Which strain along [0001] under uniaxial stress brings the band gap of GaN (wurtzite) to 2.951 eV, give or take 0.010 eV? The answer comes from G0W0@PBE calculations in VASP 6.6.1. All structures were first relaxed with PBEsol, and these relaxed structures were used here. No values are stored for settings other than 0, +0.8, +1.6 and +2.4 %.

Starting at 0 % gives a value of 3.130 eV. A first run at the edge of the range gave a value that was too high. Because settings remain on one side only, +1.6 % is tried next. It gives 2.955 eV. This is within the tolerance, so the search ends here.